The question addressed here is which of 11 crystals of space group P-3m1 has a mean nearest-neighbour distance of 2.6353 Å, within 0.0400 Å. The mean nearest-neighbour distance is calculated with PBE+D3(BJ) in VASP 6.6.1, one candidate at a time.

The following table gives the mean atomic mass of every candidate, which is known in advance.

| candidate | mean atomic mass (u) |
|---|---|
| ZrPbSe4 | 102.4 |
| Ga2CdSnO6 | 46.7 |
| SbTe | 124.7 |
| ZnAg2SiO4 | 46.7 |
| WAsBr | 112.9 |
| NbSn3S8 | 58.8 |
| NbWS4 | 67.5 |
| CdI2 | 122.1 |
| VSnS4 | 49.6 |
| BSbP2 | 48.6 |
| VMoS4 | 45.9 |

Within crystals of space group P-3m1, earlier results show a larger mean nearest-neighbour distance mostly accompanying a higher mean atomic mass, which guides the selection. Starting with SbTe, the calculation gives a mean nearest-neighbour distance of 3.0209 Å. The result lies above the target. Moving to a lower mean atomic mass, the next candidate is NbWS4, at 67.5 u, and it gives 2.4344 Å. With the value too low, WAsBr is chosen next for its higher mean atomic mass of 112.9 u. Its result is 2.5761 Å. The result lies below the target. Moving to a higher mean atomic mass, the next candidate is CdI2, at 122.1 u, and it gives 3.0006 Å. After four runs, no crystal satisfying the criterion has been found. The results obtained and the rule that directed the search indicate a mean atomic mass in the range from 112.9 u to 122.1 u for the wanted crystal. No candidate that has not yet been tried lies in this range. The nearest value recorded is 2.5761 Å, for WAsBr.